Calculations with r2SCAN in VASP were used to find the biaxial strain in the (0001) plane at which the volume per atom of ZnCdSi2O6 (R3) came to 9.805 Å³, to within 0.030 Å³. Runs were available for 0, +1.5, +3 and +4.5 %, and only for these.

The search began at +1.5 %, which gave 10.001 Å³.

0 % was run next and gave 9.806 Å³. It lay on the side indicated by physics, since stretching a crystal usually gives it more volume and the value so far had been too high. Since this met the target within the tolerance, the search was complete after two runs.